Which strain along [11-20] under uniaxial stress gives BN (P-6m2) a maximum zone-centre phonon frequency without LO shift of 1374 cm⁻¹ within 2 cm⁻¹? Runs with rev-vdW-DF2 in VASP answer this. Of all settings, only -1, -0.5, 0, +0.5 and +1 % can be used for runs.

First run at 0 % gives 1345 cm⁻¹. The result is too low, but a single run does not give the direction. At +1 %: 1332 cm⁻¹. That step moved away from the target. At -0.5 %, on the other side, the result is 1359 cm⁻¹. A straight line through the last two runs reaches the target at about -1.33 %. The nearest available setting, -1 %, gives 1373 cm⁻¹. Done: -1 %, 1373 cm⁻¹, after four runs.